Matching a required effective electron mass among crystals of space group P-3m1

Among 11 crystals of space group P-3m1, one with an effective electron mass of 0.56 mₑ to within 0.02 mₑ is sought. Each candidate in turn is calculated with r2SCAN in VASP. The table below lists the band gap of each candidate, taken from calculations made earlier.

| candidate | band gap (eV) |
|---|---|
| AlAuS2 | 0.623 |
| Ba2SrSn3O9 | 1.738 |
| Ba2CaHf3O9 | 4.176 |
| NaAg3C2O6 | 1.143 |
| Rb2PdC2 | 1.686 |
| Sc3C2Br | 0.863 |
| K3NaSe2O8 | 4.580 |
| Y2O3 | 4.686 |
| HfTi2Pb3O9 | 2.472 |
| MgSc2HfO6 | 3.517 |
| ScAg3Bi2Se6 | 0.878 |

Previous results for crystals of space group P-3m1 show band gap and effective electron mass rising mostly together, those with a larger band gap having a larger effective electron mass. This guides the selection.

1. The first candidate is Ba2CaHf3O9, whose effective electron mass comes out as 0.49 mₑ.
2. Too low a result calls for a larger band gap. The choice falls on K3NaSe2O8, whose band gap is 4.580 eV, and it gives 0.57 mₑ.

It is thus the crystal that was looked for.